The task is to find the share of Ti replaced by Pd at which the distance to the site's neighbours of TiO2 (I4_1/amd) reaches 1.9743 Å, within 0.0004 Å. We answer this with PBEsol calculations in the unnamed code. The settings we are able to run are 0, 5.56, 10 and 25 %, and no others.

The first setting is 10 %, which gives 1.9750 Å.

That is too high. One run does not tell us which way to go, so we make a second run at 5.56 %, which gives 1.9741 Å. The result lies within the tolerance, which completes the search.